### Matching a wanted maximum zone-centre phonon frequency without LO shift within crystals of space group P2_1/c

To find which of 11 crystals of space group P2_1/c reaches a maximum zone-centre phonon frequency without LO shift of 295 cm⁻¹ (within 20 cm⁻¹), I ran PBEsol in the unnamed plane-wave code on one candidate after another.

Earlier calculations give the mean nearest-neighbour distance of each candidate, listed in the table below.

```
candidate  mean nearest-neighbour distance (Å)
ZrTiPb2O6                                2.110
La2ScInO6                                2.154
HfS2                                     2.514
CoAs2                                    2.309
ZrSiO4                                   1.823
LiBiO3                                   2.015
BeInN                                    1.877
ZrSnO4                                   2.069
RhAs2                                    2.432
ScTaPb2O6                                2.116
LaScAl2O6                                1.838
```

In earlier results for crystals of space group P2_1/c, the ones with a larger mean nearest-neighbour distance mostly had a lower maximum zone-centre phonon frequency without LO shift, which is what I used here. First I calculated LaScAl2O6 and got 865 cm⁻¹. With the value too high, the next candidate is RhAs2, with a larger mean nearest-neighbour distance (2.432 Å). It yields 299 cm⁻¹. So this is the crystal I was looking for.